For 11 crystals of space group R3m that contain arsenic, the question is which one reaches an elastic constant C13 of 44 GPa within 1 GPa. One candidate after another is calculated with SevenNet-0+D3(BJ), using SevenNet 0.13.0.

Earlier calculations give the mean nearest-neighbour distance of each candidate, as listed below.

```
candidate	mean nearest-neighbour distance (Å)
AlHgAsSe	2.462
LuTlAsCl	2.833
GaInAs2	2.511
Al2Ga2SbAs3	2.466
AlGa4As4P	2.423
GaAlAs2	2.453
AlGa2InSbAs3	2.513
SiPbAs2	2.453
NaBiAsBr	2.803
Sb2As2Te5Se	2.912
InCdAsTe	2.683
```

Guided by earlier results for crystals of space group R3m that contain arsenic, in which a larger mean nearest-neighbour distance mostly came with a lower elastic constant C13, the search picks its candidates accordingly.

1. The first candidate is Sb2As2Te5Se, with a calculated elastic constant C13 of 40 GPa.
2. A smaller mean nearest-neighbour distance is needed after this low result, and LuTlAsCl, at 2.833 Å, is calculated next, giving 25 GPa.
3. The rule of thumb fails for LuTlAsCl, whose result moved away from the target, indicating that the mean nearest-neighbour distance does not account for everything. More candidates follow. Since the result falls short of the target, the next candidate is AlGa4As4P, with a smaller mean nearest-neighbour distance of 2.423 Å. Its result is 46 GPa.
4. The last two results, on a straight line, point to a mean nearest-neighbour distance near 2.462 Å. Among the candidates not yet calculated, AlHgAsSe (2.462 Å) lies nearest and gives 44 GPa.

Since its value falls within the tolerance, this crystal is the one sought.